Which of 9 crystals of two elements has a volume per atom of 30.7 Å³, within 1.0 Å³? Candidates are calculated one by one, using PBE+SOC in the unnamed code. The following table gives the known mean atomic mass for every candidate.

| candidate | structure | mean atomic mass (u) |
|---|---|---|
| InAs | zinc blende | 94.9 |
| PbF2 | fluorite | 81.7 |
| AlNi | CsCl type | 42.8 |
| BaTe | P6_3/mmc | 132.5 |
| CdTe | rock salt | 120.0 |
| NaI | zinc blende | 74.9 |
| InSb | zinc blende | 118.3 |
| ScTe2 | fluorite | 100.1 |
| GdN | rock salt | 85.6 |

In crystals of two elements, earlier calculations show the volume per atom tending to be larger when the mean atomic mass is higher. Candidates are chosen with this in mind. PbF2 was calculated first and gives 18.0 Å³. Next comes ScTe2, chosen for its higher mean atomic mass of 100.1 u because the last result was too low, and it yields 30.1 Å³. The search is complete after two runs: ScTe2, with a value of 30.1 Å³.